Here's a search for the pressure at which SiPbC2 (Pmm2) has a lattice parameter b of 3.119 Å (tolerance 0.001 Å). All runs are r2SCAN+rVV10, done in VASP 6.6.1. Only 0, 0.5, 1, 1.5 and 2 GPa are available as settings for the runs, so intermediate values can't be checked directly.

At 0 GPa, the first calculation comes out at 3.138 Å. The value so far is too high. Since pressure usually shortens the lattice parameters, the next setting to try is 0.5 GPa, which gave 3.131 Å.

Going by a straight line through the previous two points, the target should be near 1.36 GPa. At 1.5 GPa, the nearest setting on offer, the result is 3.119 Å. That's within the tolerance, so the search is done.

For reference, this table lists every run from above in the order they were done.

| pressure (GPa) | b (Å) |
|---|---|
| 0 | 3.138 |
| 0.5 | 3.131 |
| 1.5 | 3.119 |